Screening crystals of three elements by band gap

Which of 11 crystals of three elements has a band gap of 6.64 eV, to within 0.20 eV? We calculate the band gap one candidate at a time with PBE in CP2K 2026.2. The structures used here come from an earlier relaxation with r2SCAN. Each candidate's mean atomic mass is available in advance, as listed below.

| candidate | structure | mean atomic mass (u) |
|---|---|---|
| SiCO4 | P2_1 | 17 |
| TaNbO4 | P2_1/c | 56 |
| RbHgCl3 | cubic perovskite | 78 |
| KYS2 | R-3m | 48 |
| VWSi4 | I4_1/amd | 58 |
| MoTeO6 | P4/mbm | 40 |
| In3Pd8Sn | P-6m2 | 110 |
| TaNb2N3 | C2/m | 68 |
| Hf2GeO6 | C222 | 58 |
| CdSnO3 | R-3 | 56 |
| ZnGeO2 | R-3m | 43 |

For crystals of three elements, earlier results suggest that as the mean atomic mass rises, the band gap tends to fall. That helps in choosing which candidate to try.

Our first choice is MoTeO6, with a result of 0.36 eV.

The result is below the target. Next is SiCO4, with a lower mean atomic mass of 17 u, which gives 6.60 eV.

So this is the crystal that matches the target of 6.64 eV, and the search ends.